Using MACE-MPA-0 in MACE 0.3.16, we look for the biaxial strain in the (001) plane at which Ge2SnTe2Se (Imm2) reaches a density of 5.62 g/cm³, allowing 0.01 g/cm³ either way. Runs can only be done at the following settings: 0, +1.2, +2.4 and +3.6 %.

We start at 0 % and get 5.81 g/cm³.

The value so far is too high. Since stretching a crystal usually lowers its density, the next setting to try is +2.4 %, and it gives 5.68 g/cm³.

Drawing a straight line through the last two results puts the target near +3.5 %. We run the closest setting, +3.6 %, and get 5.62 g/cm³.

This falls inside the tolerance, so the search is finished.

Every run from the steps above, in order:

```
strain (%)  density (g/cm³)
0                      5.81
2.4                    5.68
3.6                    5.62
```